Matching a target Fermi velocity among crystals of space group F-43m

Question: which of 14 crystals of space group F-43m reaches a Fermi velocity of 2.84 ×10⁵ m/s, within 0.08 ×10⁵ m/s? Candidates are taken one by one and calculated with AM05 in VASP 6.6.1. The mean atomic mass of each candidate is already known and is listed below.

| candidate | mean atomic mass (u) |
|---|---|
| AlAgPtRu | 108 |
| Fe2CoPb | 94 |
| Fe2CoSn | 72 |
| TiAlNiCu | 49 |
| MnAlNiSn | 65 |
| AlNiAgPt | 97 |
| TiAlCuIr | 83 |
| CoNi2Pd | 71 |
| MnInNiSn | 87 |
| AlCoAgPt | 97 |
| TiAlRuW | 90 |
| MnCoNi2 | 58 |
| TiAlCuPt | 83 |
| GaFe2Co | 60 |

Earlier results for crystals of space group F-43m show that those with a higher mean atomic mass mostly have a higher Fermi velocity. This guides the choice of the next candidate.

Candidate 1 is Fe2CoPb. The calculation gives 3.04 ×10⁵ m/s. Since the value lies above the target, we take TiAlRuW, whose mean atomic mass is lower at 90 u. Its result is 2.93 ×10⁵ m/s. A straight line through the last two results puts the target at a mean atomic mass of about 87 u. Of the crystals left, MnInNiSn comes nearest, at 87 u, and gives 4.09 ×10⁵ m/s. For MnInNiSn the value went the wrong way. This shows that mean atomic mass is only a rough guide, and the search continues. Since the value lies above the target, we take MnAlNiSn, whose mean atomic mass is lower at 65 u. Its result is 2.83 ×10⁵ m/s. That matches the target 2.84 ×10⁵ m/s within the tolerance, and the search ends after four runs.